# Finding a target minimum direct gap among films with (11-20) faces

The task: among 9 films with (11-20) faces, find one with a minimum direct gap of 2.86 eV, within 0.09 eV. Each candidate is calculated in turn with HSE06 in the unnamed code. Each candidate has a known mean nearest-neighbour distance. These values come from earlier calculations and are listed below.

```
candidate           crystal structure    film  mean nearest-neighbour distance (Å)
CuScO2(11-20)                    R-3m   9.6 Å                               1.8792
SrMg2As2(11-20)                 P-3m1  17.6 Å                               2.7477
In2S3(11-20)                     R-3c  13.1 Å                               2.5231
BaMg2As2(11-20)                 P-3m1   8.9 Å                               2.7498
CdCN2(11-20)                     R-3m   8.8 Å                               1.4854
Zn2Cd3Te3S2(11-20)                R3m   6.4 Å                               2.5351
ZnTe(11-20)                    P6_422  11.4 Å                               2.6279
ZnAl4As4Se(11-20)                 R3m   8.0 Å                               2.4142
CaSnO3(11-20)                     R-3  11.0 Å                               2.0728
```

Among films with (11-20) faces, a larger mean nearest-neighbour distance mostly goes with a smaller minimum direct gap. Earlier results show this. We use it to pick the next candidate.

The first candidate is CaSnO3(11-20). Its minimum direct gap comes out at 3.97 eV.

Too high. We move to a larger mean nearest-neighbour distance and pick In2S3(11-20) (2.5231 Å). The result is 1.39 eV.

The linear estimate is a mean nearest-neighbour distance of about 2.2665 Å. Nearest among the rest is ZnAl4As4Se(11-20), with 2.4142 Å. Its result is 2.11 eV.

After three runs, no match has turned up. The guiding rule, together with these results, places the wanted mean nearest-neighbour distance between 2.0728 Å and 2.4142 Å. No candidate left to try lies inside that window. Of all the crystals computed, ZnAl4As4Se(11-20) came nearest, with 2.11 eV.